Among 14 crystals of four elements, the aim is to find a crystal with a formation energy of −0.4476 eV/atom, within 0.0600 eV/atom. Each candidate is calculated in turn, using LDA in CP2K. The table below lists the volume per atom of each candidate, as known from earlier calculations.

```
candidate    structure  volume per atom (Å³)
Al2In5As5P2        R3m                25.288
Si2Ge3SnN8          Pm                11.938
In4SbAsP2           Cm                27.613
Zn2CdBr4F2      I4/mmm                23.442
CaZn2BiAs         P3m1                22.666
Al3GaSbAs3         R3m                23.755
Ti2Al3N3O4       I-4m2                10.448
In2B2AsN3        P-6m2                12.855
MgNiPI            Pmm2                23.456
Al7As2P3N2          Cm                17.047
Y3InSe3S3          R3m                24.479
YSc2InN4          C2/m                12.017
Sb4TeSe3S2          Pm                25.812
Ga4InSbAs4         R3m                24.422
```

In earlier results for crystals of four elements, crystals whose volume per atom is larger mostly have a formation energy that is higher, which serves as a guide for the selection.

For Sb4TeSe3S2, the first crystal calculated, the formation energy is −0.2386 eV/atom. This is too high, so the next candidate should have a smaller volume per atom. The choice is Al3GaSbAs3, whose volume per atom is 23.755 Å³, and it gives −0.3511 eV/atom. A straight line through the last two results puts the target at a volume per atom of about 21.991 Å³. Of the remaining candidates, CaZn2BiAs comes closest with 22.666 Å³, and it gives −0.4569 eV/atom. This crystal satisfies the target within the tolerance, which ends the search after three runs.